The task was to find the share of Se replaced by Te that brought the volume per atom of TiSeS (P3m1) to 21.245 Å³, within 0.100 Å³. Calculations were done with PBE+D3(BJ) in the unnamed code. The search was limited to the settings for which runs were possible, namely 0, 25, 50, 75 and 100 %.

The first run, at 100 %, gave 21.787 Å³.

With the first run at one end of the range and its value too high, the remaining settings all lay on one side. We ran 50 % next and obtained 20.665 Å³.

Following a straight line through the previous two runs to about 76 %, we ran at the nearest setting, 75 %, and obtained 21.231 Å³.

That met the target. The final setting was 75 %, giving 21.231 Å³, after three runs.